### Which of the crystals that contain ruthenium has the density I want?

Using PET-MAD-S 1.6 in UPET, I searched 15 crystals that contain ruthenium for a density of 12.381 g/cm³, within 0.300 g/cm³, one calculation at a time.

The table gives the mean atomic mass of each candidate, which I knew beforehand:

```
candidate,mean atomic mass (u)
RuSb2 (Pnnm),115
MgRu6As2P2 (Amm2),77
TiRu2W (P4/mmm),108
Ru2W (I4/mmm),129
Al3NiRu2 (Pmmm),57
RuBi2 (Pnnm),173
NbRu2 (cubic Laves),98
Ru3SiGe4 (P3m1),78
TiAl5Ru6 (Cmmm),66
TaRuGe (P-6m2),118
PtRu3 (P-6m2),125
TaRu (Imma),141
NiRuGe4 (R-3m),75
TaAlRu2 (Heusler),103
RuO2 (rutile),44
```

Earlier results offer a useful hint for crystals that contain ruthenium. Those with a higher mean atomic mass mostly also have a higher density, so I chose with that in mind.

I began with PtRu3 and got 14.815 g/cm³. The value is too high, so the next candidate has a lower mean atomic mass: NbRu2, at 98 u, giving 10.626 g/cm³. Fitting a straight line to the last two results suggests a mean atomic mass of about 109 u. The nearest remaining candidate, TiRu2W with 108 u, gives 12.323 g/cm³. With this, the search is over: this crystal is the one I was after.